This search looks for the pressure that gives CaO (rock salt) a density of 3.651 g/cm³, within 0.010 g/cm³. All runs use AFQMC in the unnamed code with VASP 6.6.1. Calculations can be done for 0, 4, 8 and 12 GPa and for no other settings.

At 4 GPa, the first calculation gives 3.457 g/cm³. Current value: too low. Since pressure raises the density, the search moves toward 8 GPa. The run at 8 GPa gives 3.560 g/cm³. A straight line through the last two runs reaches the target at about 11.5 GPa. The nearest available setting is 12 GPa. It gives 3.649 g/cm³. This is close enough. The search is complete after three runs.

Here are the runs, in the order in which they were done.

```
pressure (GPa)  density (g/cm³)
4                         3.457
8                         3.560
12                        3.649
```